This section searches 14 films that contain gallium for one with an electron affinity of 4.193 eV, to within 0.060 eV. Candidates are calculated one at a time with RPBE in GPAW. The crystal structures were not relaxed with the method used for the properties but, in a preceding step, with PBE.

The band gap of each candidate, known from earlier calculations, is listed in the table below.

```
candidate        crystal structure                    film  band gap (eV)
Al5GaAs4P2(010)                 Cm                  12.0 Å          1.125
Ga2PN(11-20)                  P3m1                   7.1 Å          1.132
Ga3AsP2(010)                  Imm2                  17.8 Å          1.056
GaInN2(11-20)                    –  7 Å, Ga at the surface          0.850
GaAlSb2(11-20)                P3m1                  11.0 Å          0.991
GaAlN2(11-20)                 P3m1                   6.3 Å          2.227
AlGaB2N4(11-20)               P3m1                   4.3 Å          1.571
GaCuPCl(11-20)                 R3m                   5.8 Å          1.240
GaInAsN(11-20)                P3m1                   7.4 Å          0.314
Ga2O3(100)                    C2/m                  18.2 Å          2.098
Ga2AsN(11-20)                 P3m1                   5.4 Å          0.579
Ga2AsP(110)                 Pmc2_1                   3.4 Å          2.157
GaInAs2(11-20)                P3m1                   8.4 Å          1.188
Al2Ga2AsP3(010)                 Cm                   7.8 Å          1.776
```

For films that contain gallium, it is known from earlier results that the band gap and the electron affinity mostly move in opposite directions: those with a larger band gap tend to have a smaller electron affinity. This served as a guide in choosing.

Starting with Al2Ga2AsP3(010), the calculated electron affinity is 3.770 eV.

The value falls short of the target, and the search therefore moves to a smaller band gap. For GaCuPCl(11-20), with a band gap of 1.240 eV, the result is 4.179 eV.

With 4.179 eV, GaCuPCl(11-20) meets the target of 4.193 eV, and the search ends after two runs.